### Finding the strain along [111] under uniaxial stress that gives Zr3Sn (Fm-3m) a chosen volume per atom

We want the strain along [111] under uniaxial stress that brings the volume per atom of Zr3Sn (Fm-3m) to 22.6 Å³, to within 0.1 Å³. Calculations with r2SCAN in the unnamed code are used to find it. The workflow can run calculations only at 0, +1.5, +3 and +4.5 %.

A first run at 0 % yields 22.1 Å³. So far the result is too low, and stretching a crystal usually gives it more volume. The search therefore moves to +1.5 %, on the side that corrects this, and obtains 22.3 Å³. Still short of the target after a step in the right direction, we go on to +3 %. The result is 22.4 Å³. The result moved toward the target without reaching it, so the next run goes further, to +4.5 %, and gives 22.6 Å³. Since this is close enough to 22.6 Å³, within the tolerance, no further runs are needed. The search took four runs in total.